A target Fermi velocity among crystals of the CsCl type

This search runs through 11 crystals of the CsCl type, one calculation at a time, until one has a Fermi velocity of 3.32 ×10⁵ m/s, within 0.40 ×10⁵ m/s. All calculations use rSCAN in VASP. The atomic positions and cell shapes come from an earlier relaxation with PBEsol, a different method from the one used for the values themselves. The following table shows the mean atomic mass of each candidate, a property available before the search begins.

| candidate | mean atomic mass (u) |
|---|---|
| TiCo | 53 |
| GaIn | 92 |
| NbW | 138 |
| GdZn | 111 |
| GdGa | 113 |
| FeCo | 57 |
| SnPb | 163 |
| MnNi | 57 |
| CoSi | 44 |
| NiCu | 61 |
| AlCo | 43 |

Among crystals of the CsCl type, a higher mean atomic mass has mostly gone together with a higher Fermi velocity in earlier results, and the search makes use of this.

The calculation for MnNi, the first candidate, gives 4.57 ×10⁵ m/s.

To bring the value down toward the target, we take CoSi, with a lower mean atomic mass of 44 u. Its result is 3.25 ×10⁵ m/s.

The target of 3.32 ×10⁵ m/s has now been reached closely enough, and this crystal ends the search after two runs.